We seek the biaxial strain in the (11-20) plane at which Pt4GeTe5 (R-3m) has an in-plane stress of -4.2 GPa, to within 0.4 GPa, and we use r2SCAN in the unnamed code to find it. The setting must come from the list -2.4, -1.2, +1.2 and +2.4 %, as these are the only values at which a run is possible.

The search opens with a run at +2.4 %. It yields 3.6 GPa. So far the value is too high. Given that more stretching needs more tensile stress, the search turns to +1.2 %, where the calculation yields 1.9 GPa. From a linear estimate through the last two points, the target lies at about -3.1 %. At -2.4 %, the closest available setting, the calculation gives -4.3 GPa. The value falls within the tolerance, which concludes the search.